Search over thickness of a film with (10-10) faces for the target surface energy of Li3P (P6_3/mmc)

We looked for the thickness of a film with (10-10) faces at which the surface energy of Li3P (P6_3/mmc) comes to 1.505 J/m², allowing a tolerance of 0.010 J/m². Each run used PBEsol in GPAW. Bear in mind that we can only look at 3.6, 7.3, 10.9 and 14.6 Å, since those are the settings for which runs can be done here.

The first run, at 10.9 Å, gives 1.484 J/m². That is too low, and one run alone does not show which way to move, so a second run was made at 14.6 Å. It gives 1.510 J/m². This is within the tolerance of the target, so the search stops here after two runs.